Selecting from crystals of space group R3c by minimum direct gap

The question is which of 11 crystals of space group R3c has a minimum direct gap of 1.375 eV. A tolerance of 0.100 eV is allowed. Each candidate is calculated one at a time with HSE06 in VASP 6.6.1. A separate relaxation with PBEsol gave the crystal structures.

Below, each candidate appears with its known mean atomic mass.

```
candidate  mean atomic mass (u)
ZnSnO3                    46.42
AlInO3                    37.96
TiZnO3                    32.25
NaBiO3                    55.99
ScGaO3                    32.54
ScAlO3                    23.99
NaTaO3                    50.39
LiNbO3                    29.57
ScCrO3                    28.99
SrZrO3                    45.37
SrTiO3                    36.70
```

The choice rests on earlier results for crystals of space group R3c. There, a higher mean atomic mass mostly comes with a smaller minimum direct gap. TiZnO3 is calculated first. Its minimum direct gap is 4.506 eV. The value is too high. We choose NaBiO3, whose mean atomic mass is higher, at 55.99 u. It returns 1.383 eV. This crystal is the one we were looking for. The search ends.